Which of these 12 crystals of space group R-3m that contain arsenic comes to a Young's modulus of 112.61 GPa, within 3.00 GPa? Each is calculated in turn with PET-OMAD-S using UPET 0.3.1. The candidates and their volumes per atom, as found in earlier calculations, are these:

```
candidate   volume per atom (Å³)
K4CdAs2                   37.416
TaNbAs2                   17.814
Al2AsP                    16.953
YScAl2As4                 19.941
Hf2AsC                    15.493
K3Cu3As2                  23.659
AlIn4Sb4As                25.547
Cd6As3P                   24.891
Ca2AsCl                   25.636
Ca2AsI                    29.785
As                        20.716
Zn6As3P                   19.372
```

For crystals of space group R-3m that contain arsenic, previous calculations show a trend: as the volume per atom rises, the Young's modulus mostly falls. A larger volume per atom therefore suggests a lower Young's modulus.

We begin with Ca2AsI. Its Young's modulus comes out as 47.95 GPa.

The result is below the target. We turn to K3Cu3As2, whose volume per atom is smaller at 23.659 Å³, and obtain 34.84 GPa.

The result for K3Cu3As2 moved away from the target, against the rule of thumb. So the volume per atom is not all that counts, and the search continues. Since the value falls short of the target, Hf2AsC follows, with a smaller volume per atom of 15.493 Å³. It yields 251.32 GPa.

Based on a straight line through the last two values, the target lies at a volume per atom of approximately 20.725 Å³. The closest candidate not yet calculated is As, at 20.716 Å³, and its result is 88.46 GPa.

The last two results, joined by a straight line, reach the target at a volume per atom of about 19.941 Å³. Next comes YScAl2As4, the closest left at 19.941 Å³, which gives 112.83 GPa.

With a value this close to the target of 112.61 GPa, this crystal is the answer, found after five runs.